Among 13 crystals that contain oxygen, we search for one with a density of 10.3 g/cm³, within 0.2 g/cm³. Candidates are calculated one at a time with PBEsol in the unnamed plane-wave code.

For all candidates, the mean atomic mass is known beforehand:

```
candidate	structure	mean atomic mass (u)
Sr2NiMoO6	Fm-3m	42.59
HgO	zinc blende	108.29
SrO	P3m1	51.81
SiO2	rutile	20.03
Al2O3	Cmc2_1	20.39
WO2	rutile	71.95
Sr2CrOsO6	R-3	51.35
BaBiO3	cubic perovskite	78.86
CuO	Cc	39.77
GaO	P6_3/mmc	42.86
BaZrNbInO6	F-43m	53.23
SrCoO3	cubic perovskite	38.91
Zn3InGaO6	R3m	43.33
```

Earlier results for crystals that contain oxygen show that those with a higher mean atomic mass mostly have a higher density, which guides the choice.

The first candidate is Sr2CrOsO6, with a density of 7.4 g/cm³. Since the value falls short of the target, BaBiO3 follows, with a higher mean atomic mass (78.86 u) and a result of 7.9 g/cm³. Too low, so we move to a higher mean atomic mass: HgO, with 108.29 u, gives 10.2 g/cm³. The result meets the target of 10.3 g/cm³ within tolerance, and the search ends with this crystal after three runs.